You wanted to know what pressure brings the lattice parameter c of InAgMo2O8 (I-4) to 11.15 Å, give or take 0.05 Å. I ran PBE calculations in VASP to find out. The calculations can only be run at 0, 5, 10, 15 and 20 GPa.

Starting at 0 GPa, I obtained 11.46 Å.

So far the value had come out too high. As pressure usually shortens the lattice parameters, the sensible next step was 10 GPa, and that run gave 10.92 Å.

Going by a straight line through the two most recent runs, the target should lie near 5.7 GPa. I used the nearest available setting, 5 GPa, which gave 11.15 Å.

That falls within the tolerance, so no further runs were needed.